NiPt (P2): solving for the strain along [001] under uniaxial stress at a wanted density

The aim is the strain along [001] under uniaxial stress at which NiPt (P2) has a density of 16.116 g/cm³ (tolerance 0.008 g/cm³). Runs were done with MEAM in LAMMPS 22 Jul 2025. Only -1.6, -0.8, 0, +0.8 and +1.6 % can be run, and nothing in between.

First run, at 0 %: 16.078 g/cm³. The last value is too low, and stretching a crystal usually lowers its density. The next setting is therefore -1.6 %, with a result of 16.157 g/cm³. A straight line through the last two runs hits the target at about -0.77 %. The nearest available setting is -0.8 %, which gives 16.119 g/cm³. That is within the tolerance of the target, so the search stops here after three runs.